Goal: the strain along [1-100] under uniaxial stress at which the volume per atom of InP (wurtzite) reaches 26.834 Å³, within 0.020 Å³. Calculations with PBE in CP2K 2026.2 answer this. At present, runs can be done only at -1.6, -0.8, 0, +0.8 and +1.6 %.

The first result, at 0 %, is 26.640 Å³. It is known that stretching a crystal usually gives it more volume. With the value too low, the next setting is +0.8 %, and it gives 26.742 Å³. A straight line through the last two results meets the target at about +1.52 %, so we run at the nearest available setting, +1.6 %, and get 26.844 Å³. The result meets the target of 26.834 Å³ within tolerance, and the search is complete.

Summary of all runs so far, in the order they were made:

| strain (%) | volume per atom (Å³) |
|---|---|
| 0 | 26.640 |
| 0.8 | 26.742 |
| 1.6 | 26.844 |